This search asks at which biaxial strain in the (100) plane NaLi3H4 (Pmmm) reaches a mean nearest-neighbour distance of 2.040 Å, within 0.002 Å. Quantum ESPRESSO with PBE supplies the values. The available runs use -1.5, -0.75, 0, +0.75 and +1.5 %, and nothing lies in between.

At 0 %, the first calculation yields 2.056 Å. The current result is too high. Since stretching a crystal usually moves its atoms apart, the next run moves to -1.5 %, which gives 2.041 Å. That is close enough to the target of 2.040 Å, and the search ends here.